At which share of S replaced by Se does the volume per atom of ZnS (zinc blende) reach 21.1 Å³, within 0.2 Å³? This section answers the question with PET-MAD-S 1.6 calculations in UPET. The set of allowed settings is limited to 0, 25, 50, 75 and 100 %.

As a starting point, we take 25 %. The result is 20.4 Å³. The value is below the target. With only one run, the direction is not yet known, so we try 50 % next, which gives 21.1 Å³. Since this is close enough to 21.1 Å³, the search is complete.